The task is to find which of 15 point defects in crystals that contain germanium has a maximum gap near the Fermi level of 0.59 eV, within 0.06 eV. The maximum gap near the Fermi level is calculated for one candidate at a time, with PBE in VASP 6.6.1. Earlier calculations supply the distance to the site's neighbours. The table gives it for every candidate.

| candidate | crystal structure | defect | mean distance to neighbours (Å) |
|---|---|---|---|
| Si2GeN4 | Cc | 6.25% C | 1.8594 |
| GeSnTeS | R3m | N-doped, cell of 28 atoms | 2.8034 |
| Si7Ge3 | Imm2 | C-doped, cell of 30 atoms | 2.0074 |
| GeO2 | P4_2/mnm | Si-doped, cell of 24 atoms | 1.8296 |
| Ge3N4 | I-43d | O-doped, cell of 28 atoms | 1.9553 |
| Ge2SiN4 | I-42d | O-doped, cell of 28 atoms | 1.9606 |
| Ti2Pt2SiGe | R3m | Sc-doped, −0.8% biaxial strain in the (0001) plane, cell of 24 atoms | 2.8516 |
| CdCu2GeS4 | Pmn2_1 | P-doped, cell of 32 atoms | 2.3230 |
| Si5Ge | Imm2 | Ga-doped, cell of 30 atoms | 2.4282 |
| SiGe2SnO8 | Cmm2 | Bi-doped, cell of 24 atoms | 2.1726 |
| Ge2SnTeSe2 | P3m1 | 12.5% P | 2.8380 |
| ZrSi2Ge3N8 | Imm2 | Bi-doped, cell of 28 atoms | 2.2668 |
| GeSn3O8 | Pmmm | Bi-doped, cell of 24 atoms | 2.1831 |
| SiGeO4 | C2 | N-doped, cell of 36 atoms | 1.8524 |
| Si13Ge3 | R3m | Sb-doped, cell of 32 atoms | 2.5937 |

Earlier results cover point defects in crystals that contain germanium. In them, a smaller maximum gap near the Fermi level usually accompanies a larger distance to the site's neighbours. That trend guides which candidate comes next. The search starts with N-doped SiGeO4. The result is 2.48 eV. This lies above the target. The search moves to a larger distance to the site's neighbours. The candidate is Ge2SnTeSe2 with 12.5% P (2.8380 Å), and it gives 0.26 eV. A straight line through the last two results puts the target at a distance to the site's neighbours of about 2.6915 Å. Of the remaining candidates, Sb-doped Si13Ge3 comes nearest, at 2.5937 Å. It gives 0.24 eV. For Sb-doped Si13Ge3, the value went the wrong way. The rule of thumb failed here. The distance to the site's neighbours alone does not decide. The search continues. Since the value is too low, the next candidate should have a smaller distance to the site's neighbours. I take Ga-doped Si5Ge (2.4282 Å), which yields 0.55 eV. It matches the target of 0.59 eV. The search stops after four runs.